Here the question is which crystal among 16 crystals of space group P1 reaches a volume per atom of 14.0 Å³, within 0.7 Å³. We calculate the volume per atom candidate by candidate with PBEsol in VASP. For each candidate we already know the mean atomic mass, as listed below.

| candidate | mean atomic mass (u) |
|---|---|
| MgTiS3 | 34 |
| Al3Ga3PN5 | 33 |
| Re2MoSe4 | 112 |
| AlIn3Bi2P2 | 106 |
| Sn4Se7S | 88 |
| K2Li8NbSbO10 | 23 |
| AlGa2As2P | 58 |
| AlGa10SbP12 | 51 |
| Al2Ga3InSb3As3 | 81 |
| AlGaIn2S6 | 52 |
| ZrSiGeSnO8 | 37 |
| Be2SiSnSbAs3 | 64 |
| ZrTiSi2N4O2 | 28 |
| Ba3SrSn4O8 | 69 |
| SiGeC2O8 | 21 |
| TiSiGe2N4O2 | 31 |

Since earlier results for crystals of space group P1 show that those with a higher mean atomic mass mostly have a larger volume per atom, we let the mean atomic mass guide our choice.

The first candidate is Re2MoSe4, and the calculation gives 20.7 Å³. The result lies above the target. Following the rule of thumb, we pick a crystal whose mean atomic mass is lower, namely Al2Ga3InSb3As3 (81 u), and obtain 26.6 Å³. Contrary to the rule of thumb, Al2Ga3InSb3As3 takes us further from the target. Clearly the mean atomic mass does not decide everything, and the search goes on. Since we are above the target, the next candidate should have a lower mean atomic mass. We choose K2Li8NbSbO10, whose mean atomic mass is 23 u, and get 10.8 Å³. A straight line through the last two results puts the target at a mean atomic mass of about 35 u. Of the candidates left, MgTiS3 is closest, at 34 u. It gives 19.3 Å³. From the last two results, a linear estimate gives a mean atomic mass of roughly 27 u. Among the candidates left, ZrTiSi2N4O2 is nearest with 28 u. The result is 14.3 Å³. This crystal is therefore the one we were looking for, and the search ends here.